At which pressure does FeNiB (Ima2) attain a volume per atom of 8.708 Å³ (tolerance 0.020 Å³)? This is addressed with PBEsol calculations performed in GPAW 26.7.0. Calculations are available only at the following settings: 0, 4, 8 and 16 GPa.

At 4 GPa, the initial calculation yields 8.565 Å³.

It is known that pressure lowers the volume per atom. As the value so far is too low, the search moves to 0 GPa, which gives 8.695 Å³. This lies within the tolerance, and the search ends.